This search looks for the biaxial strain in the (100) plane that gives SiGeSn (Cm) a volume per atom of 26.817 Å³, within 0.050 Å³. Each run is a calculation with PBE in CP2K. The calculations could be run only at -0.8, 0, +0.8 and +1.6 %.

At 0 %, the first calculation yields 26.496 Å³. A known effect guides the next step: stretching a crystal usually gives it more volume. The value so far is too low. So the search moves to +0.8 %. That run gives 26.828 Å³. That is within the tolerance, so the search ends here. Between the runs, an interpolation puts exactly 26.817 Å³ at about +0.773 %.